## Setting the volume per atom of Ir5Ru3 (Amm2) by means of biaxial strain in the (001) plane

The task is to find the biaxial strain in the (001) plane at which the volume per atom of Ir5Ru3 (Amm2) reaches 13.822 Å³, within 0.030 Å³. Calculations with r2SCAN in VASP 6.6.1 answer this. Calculations are available only at -1.2, 0, +1.2 and +2.4 %.

Run 1 is at 0 % and gives 14.026 Å³. A result that is too high calls for a change of setting. The change is chosen because stretching a crystal usually gives it more volume. −1.2 % is taken next. It yields 13.813 Å³. This is within the tolerance. The search ends here.